Calculations with PBEsol in GPAW determine at which pressure the volume per atom of KLiTe2 (P6_3/mmc) comes to 31.41 Å³ within 0.30 Å³. The available settings are limited to 0, 1.5, 3 and 6 GPa.

The first run, at 0 GPa, gives 33.75 Å³.
The current value is too high. Since pressure lowers the volume per atom, the next run uses 1.5 GPa and gives 31.44 Å³.
The result meets the target of 31.41 Å³ within the tolerance, so the search stops after two runs.